Exercise: at which share of In replaced by Y does the lattice parameter c of In2O3 (R-3c) reach 14.97 Å, within 0.02 Å? Calculations with MACE-MPA-0 in MACE 0.3.16 answer this. The available settings are limited to 0, 25, 50, 75 and 100 %.

We begin at 75 % and obtain 15.20 Å. One run above the target fixes no direction, so a second is made at 25 %, giving 14.98 Å. This lies within the tolerance, so the search ends after two runs.